Pressure needed for a given elastic constant C12 in TiO2 (I4_1/amd)

At what pressure is the elastic constant C12 of TiO2 (I4_1/amd) equal to 162.64 GPa, within 1.00 GPa? PBEsol calculations in Quantum ESPRESSO give the answer. The available settings are 0, 2.5, 5 and 7.5 GPa, and no others can be run.

First run: 0 GPa, result 155.75 GPa. Starting at the extreme setting left a value that is too low. Every remaining setting lies on one side. The next run uses 5 GPa and gives 169.34 GPa.

The last two results, joined by a straight line, hit the target at about 2.5 GPa. A run at 2.5 GPa, the nearest setting, gives 162.60 GPa. Close enough to the target. Search finished after three runs.